# Screening films with (001) faces by maximum atomic spin moment

Among 10 films with (001) faces I want to find one with a maximum atomic spin moment of 2.92 μB, within 0.10 μB. The maximum atomic spin moment is computed with PBEsol in SIESTA 5.4.2 for one candidate after another. Before these calculations, the structures had been relaxed with another method, namely PBE.

Earlier calculations give me the density of states near the Fermi level for each candidate, as follows.

```
candidate      crystal structure                     film  DOS within 0.2 eV of the Fermi level (states/eV per atom)
FeGe(001)                  P2_13                    4.7 Å                                                       0.77
MnO(001)                       –  11 Å, Mn at the surface                                                       0.33
FeCoMo(001)                    –  12 Å, Mo at the surface                                                       1.16
Fe2Co(001)                     –  12 Å, Fe at the surface                                                       0.77
MnGe(001)                  P2_13                    4.8 Å                                                       0.70
ZrTiCu2(001)                   –  12 Å, Zr at the surface                                                       0.95
Ni3Pd2(001)                 Immm                   13.5 Å                                                       1.79
Cr3Fe2B5(001)                  –   7 Å, Fe at the surface                                                       0.69
TiV3O8(001)                 Immm                    9.8 Å                                                       0.39
Mn3Cu2O5(001)                  –  11 Å, Cu at the surface                                                       0.40
```

I rely on a pattern seen earlier for films with (001) faces: those with a higher density of states near the Fermi level mostly show a smaller maximum atomic spin moment.

To begin, I calculate Fe2Co(001) and obtain a maximum atomic spin moment of 2.77 μB. Since the value lies below the target, I choose a crystal with a lower density of states near the Fermi level. This is MnGe(001) (0.70 states/eV per atom), which gives 2.89 μB. That is within the tolerance, so this is the crystal I was looking for.